To find where the mean nearest-neighbour distance of LaRu2Ge2 (I4/mmm) comes to 2.6326 Å, within 0.0020 Å, we vary the biaxial strain in the (110) plane and calculate each setting with MACE-MPA-0 in MACE. We can compute the crystal only at -2, -1, 0, +1 and +2 %.

The search opens at 0 % with a result of 2.6427 Å.

The current value is too high. It is known that stretching a crystal usually moves its atoms apart, so the search shifts to -1 % and finds 2.6336 Å. That meets the target of 2.6326 Å within the tolerance, so no further runs are needed.